The target is a volume per atom of 13.673 Å³ for GaInN2 (Pmc2_1), with a tolerance of 0.004 Å³. The setting varied is the strain along [001] under uniaxial stress. Each run uses PBE in Quantum ESPRESSO 7.5. Calculations are available only at -1.5, -1, -0.5 and 0 %.

The first run is at -1.5 %. It gives 13.636 Å³. A result that is too low calls for a change of setting. The change is chosen because stretching a crystal usually gives it more volume. -0.5 % is taken next. It yields 13.692 Å³. A straight line through the last two runs reaches the target at about -0.84 %. The nearest available setting is -1 %. It gives 13.671 Å³. This is within the tolerance. The search ends here.